Biaxial strain in the (10-10) plane as a control parameter for the volume per atom of PbSb2O6 (P-31m)

The aim here is to find the biaxial strain in the (10-10) plane at which the volume per atom of PbSb2O6 (P-31m) equals 14.70 Å³ to within 0.03 Å³. The calculations use r2SCAN+rVV10+SOC as implemented in the unnamed plane-wave code. Calculations are available only at 0, +0.8, +1.6 and +2.4 %.

The initial run is made at 0 % and gives 14.50 Å³. It is known that stretching a crystal usually gives it more volume. Given a result that is too low, the search continued with +0.8 %, which gave 14.65 Å³. The result approached the target but did not reach it. A further step to +2.4 % gives 14.94 Å³. The runs at +0.8 % and +2.4 % fall on either side of the target. A run at +1.6 %, between the two, gives 14.79 Å³. Between +0.8 % and +1.6 % no further setting is available, and neither of their results lies within the tolerance of the target value. The target, 14.70 Å³, would be reached at about +1.09 % on a straight line between them. The closest result is that of +0.8 %, 14.65 Å³.